The strain normal to the plane of ScTiAlBiO6 (R3) is to be brought to -1.7 %, within 0.2 %, by a suitable choice of biaxial strain in the (0001) plane. The calculations use CHGNet 0.3.0 in the chgnet package. Only the settings -1.6, -0.8, +0.8 and +1.6 % are available for runs.

The first run, at +0.8 %, gives -0.9 %. It is known that a crystal that is stretched in a plane usually gets thinner across it. As the value obtained so far is too high, the search moves to +1.6 %, and the result there is -1.8 %. The target, -1.7 %, is reached within the tolerance, so the search ends.